Among 8 crystals of space group P4_2/nmc, a crystal with a Young's modulus of 52.5 GPa ± 1.0 GPa is sought. Candidates are calculated one by one with rVV10 in the unnamed code. Earlier calculations give the following values of the volume per atom for the candidates.

<table>
<tr><th>candidate</th><th>volume per atom (Å³)</th></tr>
<tr><td>CdI2</td><td>41.0</td></tr>
<tr><td>GeS2</td><td>22.7</td></tr>
<tr><td>HgI2</td><td>41.0</td></tr>
<tr><td>SnS2</td><td>26.3</td></tr>
<tr><td>MgI2</td><td>39.8</td></tr>
<tr><td>CuI2</td><td>32.7</td></tr>
<tr><td>SiS2</td><td>21.2</td></tr>
<tr><td>ZnI2</td><td>36.3</td></tr>
</table>

Among crystals of space group P4_2/nmc, a larger volume per atom mostly goes with a lower Young's modulus, according to earlier results. The choice of the next candidate follows this trend.

Starting with MgI2 gives 16.7 GPa. Too low. Moving to a smaller volume per atom, SiS2 (21.2 Å³) is calculated next and gives 52.3 GPa. This meets the target within the tolerance, and the search among the crystals ends here.